Tuning the lattice parameter a of WSnO5 (I4mm) by pressure

To pin down the pressure at which WSnO5 (I4mm) had a lattice parameter a of 5.274 Å, within 0.001 Å, a series of LDA runs was made in SIESTA. Only a fixed set of settings was available for the simulations: 0, 1.5, 3 and 6 GPa.

The search began at 0 GPa, which gave 5.285 Å.

With the current value too high, the search drew on a basic fact: pressure usually shortens the lattice parameters. Following it, the next run was made at 3 GPa and gave 5.274 Å. This result fell within the tolerance, so no further runs were needed. In all, the search took two runs.